Matching a target volume per atom within crystals that contain oxygen

Using PBEsol+D4 in VASP, we calculate the volume per atom of 12 crystals that contain oxygen one by one until one reaches 15.62 Å³ within 0.30 Å³.

The table lists the mean atomic mass of each candidate, which is already known.

<table>
<tr><th>candidate</th><th>mean atomic mass (u)</th></tr>
<tr><td>SnO2 (P4_2/mnm)</td><td>50.24</td></tr>
<tr><td>Al2O3 (R-3c)</td><td>20.39</td></tr>
<tr><td>MgO (rock salt)</td><td>20.15</td></tr>
<tr><td>CuO (C2/c)</td><td>39.77</td></tr>
<tr><td>NaCrO2 (R-3m)</td><td>26.75</td></tr>
<tr><td>ZnO (Cmmm)</td><td>40.69</td></tr>
<tr><td>SnO (P4/nmm)</td><td>67.35</td></tr>
<tr><td>Sr3SnO (Pm-3m)</td><td>79.51</td></tr>
<tr><td>Al2O3 (P-3m1)</td><td>20.39</td></tr>
<tr><td>La2O3 (P-3m1)</td><td>65.16</td></tr>
<tr><td>HfO2 (P2_1/c)</td><td>70.16</td></tr>
<tr><td>TiO2 (C2/m)</td><td>26.62</td></tr>
</table>

Among crystals that contain oxygen, a higher mean atomic mass mostly goes with a larger volume per atom, according to earlier results. The search uses this to pick the next candidate.

The first candidate is SnO, and its volume per atom comes out as 16.42 Å³.

Since the value lies above the target, we choose a lower mean atomic mass and calculate SnO2 (50.24 u), which gives 12.08 Å³.

From a linear estimate, the target lies at a mean atomic mass of about 64.20 u. Among the candidates left, La2O3 is closest with 65.16 u, giving 15.69 Å³.

This crystal is the one the search looks for, so it ends here.